### Search for the biaxial strain in the (001) plane that gives Sr3Ru2SnO9 (Cmmm) a target mean nearest-neighbour distance

Target: a mean nearest-neighbour distance of 2.1532 Å for Sr3Ru2SnO9 (Cmmm), within 0.0009 Å, reached by adjusting the biaxial strain in the (001) plane. Each run is a MACE-MPA-0 calculation in MACE 0.3.16. The available settings are limited to -1.5, -0.75, 0, +0.75 and +1.5 %.

The search begins at +0.75 %, which gives 2.1705 Å. So far the result is too high. It is known that stretching a crystal usually moves its atoms apart. The next setting was therefore 0 %, which gave 2.1683 Å. The last step went the right way, but not far enough. Further on, -0.75 % gives 2.1612 Å. A linear estimate from the last two runs puts the target near -1.60 %. The closest setting available is -1.5 %, which gives 2.1532 Å. With this, the target of 2.1532 Å is matched within the tolerance. The search ends here.

The table below lists the runs described above, in the sequence in which they were performed.

| strain (%) | mean nearest-neighbour distance (Å) |
|---|---|
| 0.75 | 2.1705 |
| 0 | 2.1683 |
| -0.75 | 2.1612 |
| -1.5 | 2.1532 |